Here we search for a formation energy of -0.34 eV/atom, within 0.04 eV/atom, among 12 crystals that contain zinc. Candidates are calculated one at a time with PBE+D3(BJ) in CP2K.

We start from the mean nearest-neighbour distance of each candidate, which earlier calculations provide. The values are collected below.

```
candidate            mean nearest-neighbour distance (Å)
ZnCdTe2 (I-42d)                                    2.699
ZnSnAs2 (P3m1)                                     2.522
MgZnTe2 (P-4m2)                                    2.696
Zn2Hg2Te2SeS (Pmm2)                                2.532
SrCa3Zn2P4 (Amm2)                                  2.470
ZnAlCuBi2 (Pmmm)                                   2.724
ZnS (NiAs type)                                    2.534
HgZnTe2 (P-4m2)                                    2.709
ZnAlCuAs2 (Pmmm)                                   2.552
Zn3SeS2 (I-4m2)                                    2.360
ZnS (R3m)                                          2.330
Zn6SeSO4 (P-3m1)                                   2.257
```

We pick candidates with one trend in mind. In earlier results for crystals that contain zinc, a larger mean nearest-neighbour distance mostly came with a higher formation energy.

Starting with Zn3SeS2, we get a formation energy of -0.82 eV/atom. Since we are below the target, we move to a larger mean nearest-neighbour distance and try Zn2Hg2Te2SeS, with a mean nearest-neighbour distance of 2.532 Å. This gives -0.33 eV/atom. This lies within the tolerance of the target, so we have found our crystal.